Setting the thickness of a film with (0001) faces for a target work function in TaSi2 (P6_222)

For TaSi2 (P6_222), the goal is a work function of 4.648 eV, with a tolerance of 0.008 eV. The setting to vary is the thickness of a film with (0001) faces, and each run is a PBEsol calculation in PySCF. All geometries had first been relaxed with PBE, a different method from the one used here. The available runs cover 4.4, 6.6, 8.8 and 11 Å and nothing in between.

Starting from 11 Å, the calculation gives 4.502 eV. With the first run at an extreme setting already falling short, the search can move in one direction only. It continues with 8.8 Å and obtains 4.530 eV. The last step was in the right direction but too small. Pushing on to 4.4 Å gives 4.653 eV. With the target reached within the tolerance, no further runs are needed. In total the search took three runs.